## Searching crystals of four elements for a chosen band gap

We look for a crystal with a band gap of 2.940 eV within 0.200 eV among 16 crystals of four elements. Each candidate gets its own r2SCAN calculation in GPAW 26.7.0. From earlier calculations we already know the formation energy of every candidate. The table collects these values.

```json
[
  {"candidate": "La2MnAlSe6 (Fm-3m)", "formation energy (eV/atom)": -1.2994},
  {"candidate": "HgSnTeSe (Ima2)", "formation energy (eV/atom)": -0.1413},
  {"candidate": "LuScSi2O7 (C2/c)", "formation energy (eV/atom)": -3.4086},
  {"candidate": "CaHfAl2O6 (R32)", "formation energy (eV/atom)": -3.3122},
  {"candidate": "Ag2HgSnS4 (Ama2)", "formation energy (eV/atom)": -0.3258},
  {"candidate": "ZrTi6PtSi8 (Pm)", "formation energy (eV/atom)": -0.7066},
  {"candidate": "CdCu2GeTe4 (P1)", "formation energy (eV/atom)": -0.1769},
  {"candidate": "Al3InAsP3 (Cm)", "formation energy (eV/atom)": -0.6282},
  {"candidate": "Ge2SnTe2Se (Cm)", "formation energy (eV/atom)": -0.1479},
  {"candidate": "Y2AsTe2S (P-3m1)", "formation energy (eV/atom)": -1.0630},
  {"candidate": "BaSrCdP2 (Cmc2_1)", "formation energy (eV/atom)": -1.1063},
  {"candidate": "Si2GeSnO8 (Pmmm)", "formation energy (eV/atom)": -2.1635},
  {"candidate": "AlIn6As5P2 (Cm)", "formation energy (eV/atom)": -0.4238},
  {"candidate": "Nb12Al2GaSn (Fm-3)", "formation energy (eV/atom)": -0.2318},
  {"candidate": "Ti2TaMoSi4 (Pmm2)", "formation energy (eV/atom)": -0.3562},
  {"candidate": "TiSiN2O (Cc)", "formation energy (eV/atom)": -1.8442}
]
```

Earlier results on crystals of four elements guide the search. In that group, crystals whose formation energy is higher mostly have a smaller band gap.

We start with LuScSi2O7, which gives 4.976 eV. Since the value is too high, we choose TiSiN2O, with a higher formation energy of -1.8442 eV/atom, and obtain 2.826 eV. This meets the target 2.940 eV, so this crystal is the one we look for. The search ends after two runs.